Stillinger-Weber calculations in LAMMPS 22 Jul 2025 are used to find the biaxial strain in the (100) plane at which Zn2TeSe (P-4m2) has an in-plane stress of 1.263 GPa, to within 0.100 GPa. Only the settings -1, -0.5, +0.5 and +1 % are open for runs.

At −0.5 % the calculation gives −0.644 GPa.

The value so far is too low. Since more stretching needs more tensile stress, the next setting is +0.5 %, which gives 0.591 GPa.

The last two points put the target near +1.04 % on a straight line. Run at +1 %, the nearest available, gives 1.225 GPa.

This meets the target within the tolerance, and no further runs are needed.

The table gives every run in the order it was carried out.

```
strain (%)	in-plane stress (GPa)
-0.5	-0.644
0.5	0.591
1	1.225
```